# Search over biaxial strain in the (0001) plane for a chosen mean nearest-neighbour distance of Si2GeSn (R3m)

For Si2GeSn (R3m) I look for the biaxial strain in the (0001) plane that brings the mean nearest-neighbour distance to 2.435 Å, give or take 0.001 Å, using PBEsol in VASP 6.6.1. Runs are possible at -3.6, -2.4, -1.2 and 0 % only, so I have to work with those points.

At 0 % the first run gives 2.446 Å.

Stretching a crystal usually moves its atoms apart. With the current value too high, that points me to −1.2 %, and the run there gives 2.435 Å.

That is inside the tolerance, and I need no further runs.